## Volume per atom of ZrTa2C3 (P-3m1) as a function of strain along [0001] under uniaxial stress

For ZrTa2C3 (P-3m1), we look for the strain along [0001] under uniaxial stress at which the volume per atom equals 11.51 Å³ within a tolerance of 0.01 Å³. The answer is found by running PET-OMAD-S calculations in UPET at several settings. Because runs are possible only at 0, +0.8, +1.6 and +2.4 %, any setting outside this list lies beyond what the data set can address.

Starting at 0 %, the value obtained is 11.44 Å³. The result up to here was too low. Given that stretching a crystal usually gives it more volume, the appropriate next setting was +1.6 %, and it gave 11.51 Å³. With this the search was complete, since the result is within the tolerance.